The question was which of these 11 crystals of space group R3 reaches a density of 6.86 g/cm³, give or take 0.10 g/cm³. I worked through them one by one with r2SCAN+D3(BJ)-ATM in the unnamed code. For guidance I used the known mean atomic mass of each candidate, given in this table.

```
candidate  mean atomic mass (u)
GaIn3O6                    51.0
HfZn2SiO6                  43.3
LaLuSc2O6                  50.0
Zn2SiSnO6                  37.4
SrCaTi2O6                  31.9
YGa3O6                     39.4
In7As6P                    91.7
Y3AlO6                     39.0
KLiTaNbO6                  41.6
Ti2AlCuO6                  28.2
HfZn2SnO6                  52.4
```

The choice was guided by earlier results on crystals of space group R3: those with a higher mean atomic mass mostly also have a higher density.

First up was KLiTaNbO6, at 5.58 g/cm³.

That was too low. I tried GaIn3O6 next, with a mean atomic mass of 51.0 u, which is higher, and found 7.16 g/cm³.

From a linear estimate based on the last two results, the target should be near a mean atomic mass of 49.2 u. The closest remaining candidate is LaLuSc2O6, at 50.0 u, which gave 6.41 g/cm³.

After three runs, I have to stop the search without a match. Going by the results so far and the rule I used to pick candidates, the crystal we want should have a mean atomic mass between 50.0 u and 51.0 u, but none of the candidates I haven't tried yet falls in that range. The closest I got was GaIn3O6's, at 7.16 g/cm³.